The task is to find the biaxial strain in the (001) plane at which CuAu (P4/mmm) has an in-plane stress of -1.4 GPa, within 0.1 GPa, using PET-OMat-S calculations in UPET. The search is confined to -2, -1, +1 and +2 %, as these are the only settings at which runs can be made.

A first calculation is made at +1 %. It returns 0.3 GPa.
It is well established that more stretching needs more tensile stress. Given that the current value is too high, -1 % is the natural next choice, and it yields -0.5 GPa.
Closer, but not close enough. Pushing on to -2 % gives -1.4 GPa.
This lands close enough to the target of -1.4 GPa, and the search stops there.